**Pressure needed for K3Sb (P6_3/mmc) to reach a target band gap**

At which pressure does the band gap of K3Sb (P6_3/mmc) come to 0.435 eV, within 0.020 eV? PBEsol+SOC calculations in GPAW 26.7.0 were used to find out. Before these calculations, all structures were relaxed with r2SCAN. No runs could be made outside the settings 0, 1.5, 3 and 4.5 GPa.

The search started at 3 GPa, which gave 0.548 eV. The first value was above the target. A probe at 4.5 GPa was made next and yielded 0.622 eV. That step was in the wrong direction. A run at 0 GPa on the opposite side followed and returned 0.263 eV. By linear estimate from the two latest runs, the target lay near 2.2 GPa. The next run used 1.5 GPa and gave 0.444 eV. The tolerance was met, and the search ended here.